## Setting the in-plane stress of Mg2TiGeO6 (R3) by biaxial strain in the (0001) plane

Which biaxial strain in the (0001) plane gives Mg2TiGeO6 (R3) an in-plane stress of 5.86 GPa? A deviation of up to 0.60 GPa is accepted. The in-plane stress is calculated with PBE in VASP. Runs are possible only at -1.6, -0.8, +0.8 and +1.6 %.

A first calculation at +0.8 % gives 3.11 GPa.

So far the result is too low. We know that more stretching needs more tensile stress. That points to +1.6 %, which gives 6.08 GPa.

This is within the tolerance. The search ends.